Dependence of the minimum direct gap of C (diamond) on thickness of a hydrogen-capped film with (110) faces

For C (diamond), the thickness of a hydrogen-capped film with (110) faces is sought that gives a minimum direct gap of 2.70 eV to within 0.02 eV. Each setting is evaluated with HSE06@PBE in GPAW. Structural relaxation preceded the calculations and was carried out with r2SCAN. Because the runs were restricted to 3.8, 8.8, 13.8 and 18.9 Å, intermediate settings are not considered here.

The first run, at 8.8 Å, gives 2.83 eV.

This is above the target, and a single run does not show in which direction to move, so a second run is made at 3.8 Å. It gives 3.58 eV.

The previous step was in the wrong direction. A run on the opposite side, at 13.8 Å, yields 2.71 eV.

In total three runs were needed, as this result falls within the tolerance.